At what pressure does Ag3SbS3 (R3c) reach an effective hole mass of 0.502 mₑ, within 0.005 mₑ? To find out, I run calculations with PBE in the unnamed plane-wave code. The calculations can be set up at 0, 0.5, 1, 1.5 and 2 GPa, and at no other settings.

I start at 0 GPa, which gives 0.559 mₑ. The value from the first run, taken at an end of the range, was too high. The settings left to try all lie on the same side of it. Of these, 1 GPa is next, with a result of 0.500 mₑ. This lies within the tolerance of the target, so the search ends here.